Here we look for the uniaxial strain along z at which the minimum direct gap of SiC (wurtzite) equals 4.06 eV, within 0.01 eV, based on PBE calculations in the unnamed code. Runs are available only at the following settings: 0, +0.6, +1.2, +1.8, +2.4 and +3 %.

A first run at 0 % yields 3.94 eV.

Since the first value, taken at one end of the available settings, was too low, the remaining candidates all lie on a single side. Next comes +0.6 %, and it gives 3.98 eV.

Drawing a straight line through the last two results puts the target near +1.80 %. The closest setting on offer is +1.8 %, and it gives 4.05 eV.

The result lies within the tolerance, and the search is finished.